At what pressure does FeAs2 (Pnnm) reach a volume per atom of 14.947 Å³, within 0.080 Å³? To find out, I run calculations with rev-vdW-DF2 in CP2K 2026.2. The calculations can be set up at 0, 5, 10 and 20 GPa, and at no other settings.

First run: at 0 GPa, the value is 15.461 Å³. So far the result is too high. It is known that pressure lowers the volume per atom. That points to 10 GPa as the next setting, and it gives 14.510 Å³.

Linearly, the last two runs point to about 5.4 GPa. The run at 5 GPa, as close as the settings allow, gives 14.945 Å³. This meets the target of 14.947 Å³ within the tolerance, which ends the search.